### Finding the strain along [0001] under uniaxial stress that gives GaAgO2 (R-3m) the wanted density

Using PBEsol in Quantum ESPRESSO 7.5, we look for the strain along [0001] under uniaxial stress at which the density of GaAgO2 (R-3m) equals 7.224 g/cm³ to within 0.004 g/cm³. Keep in mind that calculations are available only at -0.8, 0, +0.8 and +1.6 %, so the answer has to be one of these settings.

The first run, at 0 %, gives 7.286 g/cm³. So far the result is too high. Recall that stretching a crystal usually lowers its density. Following that, we try +1.6 % next and obtain 7.225 g/cm³. This meets the target of 7.224 g/cm³ within the tolerance, so no further runs are needed.